Which pressure gives LiNbO3 (R3c) a volume per atom of 10.260 Å³, within 0.020 Å³? Runs with PBEsol in VASP settle this. Calculations can only be run at the following settings: 0, 1.5, 3 and 6 GPa.

Starting at 6 GPa, the calculation gives 10.031 Å³. At present the value is too low. It is known that pressure lowers the volume per atom, so the search moves to 1.5 GPa. This gives 10.375 Å³. Linearly, the target would lie at about 3.0 GPa. The closest setting available is 3 GPa. It gives 10.253 Å³. The result agrees with the target of 10.260 Å³ within the tolerance, so no further runs are needed.